# Screening crystals that contain selenium for a target Fermi velocity

This entry follows a search through 12 crystals that contain selenium for a Fermi velocity of 3.18 ×10⁵ m/s, within 0.10 ×10⁵ m/s. Each candidate is calculated in turn with LDA, using SIESTA. The structures used here come from an earlier relaxation with PBE+D3(BJ).

The table below gives the known mean atomic mass of each candidate.

| candidate | mean atomic mass (u) |
|---|---|
| PtSeS (P3m1) | 102.04 |
| TaSeS (R3m) | 97.33 |
| Cu2TeSe (Pmm2) | 83.42 |
| NbSe2 (R3m) | 83.62 |
| NbSeS (R3m) | 67.98 |
| HfTeSe (P3m1) | 128.35 |
| SnTeSe (P3m1) | 108.43 |
| NiPtSe2 (R3m) | 102.93 |
| TiSeS (R3m) | 52.97 |
| NiSe (P4/nmm) | 68.83 |
| TaSe2 (R3m) | 112.96 |
| GaAuSeS (Pmm2) | 94.43 |

The choice is guided by earlier results for crystals that contain selenium, where the Fermi velocity is mostly higher when the mean atomic mass is higher.

1. The search begins with SnTeSe, at 7.46 ×10⁵ m/s.
2. The result is above the target, so the next candidate should have a lower mean atomic mass. TiSeS, with 52.97 u, comes out at 2.06 ×10⁵ m/s.
3. A straight line through the last two results puts the target at a mean atomic mass of about 64.47 u. Of the crystals left, NbSeS comes nearest (67.98 u) and gives 2.30 ×10⁵ m/s.
4. The result is below the target, so the next candidate should have a higher mean atomic mass. Cu2TeSe, with 83.42 u, comes out at 5.26 ×10⁵ m/s.
5. From the last two results, a straight line suggests a mean atomic mass of roughly 72.57 u. We try NiSe (68.83 u), the nearest remaining, and get 3.17 ×10⁵ m/s.

This crystal is the one we were after, and the search ends.